We ask at which biaxial strain in the (100) plane the minimum direct gap of CsNbWO6 (Imma) reaches 2.788 eV, within 0.009 eV. We answer this with LDA calculations in SIESTA. The crystal structures were relaxed beforehand with PBEsol. Calculations are available only at 0, +1.5, +3 and +4.5 %.

We begin with 0 %, which gives 2.909 eV. The first run used a setting at one end of the range and gave a value that is too high. Only settings on one side remain. The next run therefore uses +3 %, which gives 2.787 eV.

With this result inside the tolerance, the search stops. An interpolation between the runs places exactly 2.788 eV near +2.98 %.